Goal: a shear modulus of 33.1 GPa, within 3.0 GPa. Candidates: 12 crystals that contain aluminium. Method: PET-OMat-S in UPET, one candidate per run.

We already know the formation energy of every candidate from earlier calculations. Here they are.

```
candidate            formation energy (eV/atom)
AlSb (zinc blende)                      -0.1471
AlIn4Sb5 (R3m)                          -0.1076
Al5CoNiPt2Ru (Amm2)                     -0.7875
Al3Ga3As2PN3 (P31m)                     -0.3070
Al4Ga4AsN7 (Cm)                         -0.7476
YScAlN3 (Cm)                            -1.5028
Al3B3PN5 (P3m1)                         -0.8623
TiAl5WMo (P4/mmm)                       -0.1697
Al3Sb2P (I-4m2)                         -0.2506
Al6NiRu (P-6m2)                         -0.4320
Al2CuAsTe2 (I-4m2)                      -0.3789
AlGa2In2As4P (Cm)                       -0.3212
```

In crystals that contain aluminium, formation energy and shear modulus mostly move in opposite directions: a higher formation energy goes with a lower shear modulus. Earlier results show this, and we use it here.

We calculate AlSb first. It gives 28.2 GPa. Below the target. Next candidate: Al3Sb2P, with a lower formation energy of -0.2506 eV/atom. Result: 32.5 GPa. This is the crystal we wanted. It took two runs.